Goal: find the biaxial strain in the (010) plane at which WMoSe3S (Pmn2_1) has a volume per atom of 20.24 Å³ (±0.03 Å³). All runs used PET-MAD-S 1.6+D3(BJ) in UPET. Runs are only available at -1, -0.5, 0, +0.5 and +1 %.

The first run, at -1 %, gives 19.73 Å³. Stretching a crystal usually gives it more volume. With the current value too low, that points to 0 %, and the run there gives 20.08 Å³. A straight line through the last two runs reaches the target at about +0.46 %. The nearest available setting is +0.5 %, which gives 20.22 Å³. Close enough to 20.24 Å³, so that ends the search after three runs.